The aim is to find, among 8 crystals that contain zinc, one with a band gap of 1.579 eV, give or take 0.060 eV. Candidates are calculated one by one with WC in ABINIT 10.8.3. The structures used here had been relaxed beforehand with a different method, PBE. Each candidate's mean atomic mass is already available. Here they are.

```
candidate,structure,mean atomic mass (u)
Ba3ZnP2S,P4/mmm,81.63
ZnCdSeS,Pmm2,72.21
MgZnO2,P3m1,30.42
ZnSnN2,R3m,53.03
CaZnO2,P3m1,34.36
ZnNi,P4/mmm,62.04
MgZnO2,R3m,30.42
MgZnIn4O8,F-43m,48.35
```

Previous results for crystals that contain zinc point to a simple pattern. Where the mean atomic mass is higher, the band gap is mostly smaller, and the search follows that.

1. For the first candidate, Ba3ZnP2S, the calculated band gap is 0.259 eV.
2. Below target. Next is MgZnIn4O8, chosen for its lower mean atomic mass (48.35 u), and it gives 1.390 eV.
3. That is too low, so a crystal with a lower mean atomic mass is next: CaZnO2, whose mean atomic mass is 34.36 u. It gives 1.485 eV.
4. Too low, so the next pick has a lower mean atomic mass. That is MgZnO2 (P3m1), at 30.42 u, and it comes out at 1.620 eV.

This is the crystal we were looking for, found after four runs.